## Tuning the lattice parameter a of Al2In2Sb3As (Imm2) by pressure

Goal: a lattice parameter a of 5.696 Å (within 0.002 Å) for Al2In2Sb3As (Imm2), reached by changing the pressure. Calculations were done with PBEsol in SIESTA. Runs were only possible at 0, 0.5, 1 and 2 GPa.

A first run was made at 0.5 GPa and gave 5.723 Å. Because pressure usually shortens the lattice parameters and the last result was too high, the next setting followed directly: 2 GPa. Its run gave 5.695 Å. That result met the target of 5.696 Å, and no further runs were made.